I want to know at which share of W replaced by Mo the band gap of W2SeS3 (single layer) reaches 1.68 eV, within 0.01 eV. I answer this with PBE calculations in CP2K. The available runs cover 0, 25, 50, 75 and 100 % and nothing in between.

Starting at 0 %, I obtain 1.76 eV. My first run used a setting at one end of the available range, and the value came out too high. That left only the settings on one side. I ran 25 % next, and it gave 1.68 eV. This lies close enough to the target of 1.68 eV, and I stopped after two runs.